Aim of this series: the biaxial strain in the (001) plane giving HfNiSi (half-Heusler) an in-plane stress of 3.8 GPa within 0.9 GPa, found from runs with PBE in Quantum ESPRESSO. Runs were possible only at -3, -1.5, +1.5 and +3 %.

Started at +3 %. Result: 7.9 GPa. Since the value was too high and more stretching needs more tensile stress, the setting was moved to −1.5 %. That run gave −4.7 GPa. Fitting a straight line to the last two runs gave about +1.5 %. The closest setting on hand, +1.5 %, was run next and gave 4.1 GPa. The search ended here, since the result was inside the tolerance. Total: three runs.